To identify, among 15 crystals of space group R3m that contain oxygen, a crystal with an effective electron mass of 0.376 mₑ to within 0.020 mₑ, PBE calculations in VASP are carried out for one candidate after another.

The band gap of every candidate is already known from previous calculations. The values are as follows.

| candidate | band gap (eV) |
|---|---|
| Si3SnO8 | 3.06 |
| K2TiWO6 | 2.16 |
| ZrSnPb2O6 | 2.96 |
| BaSrZr2O6 | 3.25 |
| MgTiO3 | 2.27 |
| ScZn3InO6 | 1.28 |
| Sc2Zn2CdO6 | 1.28 |
| AlAgO2 | 1.07 |
| Ca2Zn5O7 | 1.07 |
| ScZnTlO4 | 0.90 |
| Cu3AgSO | 1.07 |
| MgZn3O4 | 1.03 |
| ZnAlTlO4 | 0.84 |
| ScZnGaO4 | 2.26 |
| ScZnInO4 | 1.73 |

Which candidate to try is decided with reference to crystals of space group R3m that contain oxygen, for which earlier work shows that a larger band gap is mostly accompanied by a larger effective electron mass.

Starting with MgZn3O4, one obtains an effective electron mass of 0.188 mₑ.

As the result falls short of the target, the next candidate should have a larger band gap. ScZnInO4, with 1.73 eV, yields 0.255 mₑ.

Joining the last two results by a straight line suggests a band gap near 2.99 eV. Among those left, ZrSnPb2O6 (2.96 eV) is the nearest and gives 0.365 mₑ.

The target of 0.376 mₑ is matched to within the tolerance, and the search among the crystals stops here.